Which of 11 crystals of space group Pm-3m had a longitudinal speed of sound of 2.68 km/s, within 0.30 km/s? To find out, we calculated the longitudinal speed of sound of one candidate at a time, using PET-OMAD-S in UPET.

Earlier calculations had given us the mean nearest-neighbour distance for each candidate. The table below lists them.

```
candidate  mean nearest-neighbour distance (Å)
Na4Br3F                                   2.87
CsRb3I4                                   3.70
ZrTi3C4                                   2.21
CsK3I4                                    3.61
SnPb3Te4                                  3.20
CsNa3I4                                   3.45
Mg3CdO4                                   2.20
Na4I3Br                                   3.15
Li8Se3S                                   2.51
Cd8CuPt3                                  2.70
Sc4SN3                                    2.33
```

Among crystals of space group Pm-3m, a larger mean nearest-neighbour distance had mostly gone together with a lower longitudinal speed of sound in earlier results. This pattern helped us decide which candidate to try.

The search started with Na4Br3F. The calculation gave 3.79 km/s. The result was above the target. We therefore picked SnPb3Te4, with a larger mean nearest-neighbour distance of 3.20 Å, and got 3.02 km/s. Using a linear estimate from the last two results, we expected the target at a mean nearest-neighbour distance of about 3.35 Å. Among the remaining candidates, CsNa3I4 was nearest, at 3.45 Å. It gave 2.43 km/s. Since this matched the target of 2.68 km/s closely enough, we had found the crystal we wanted.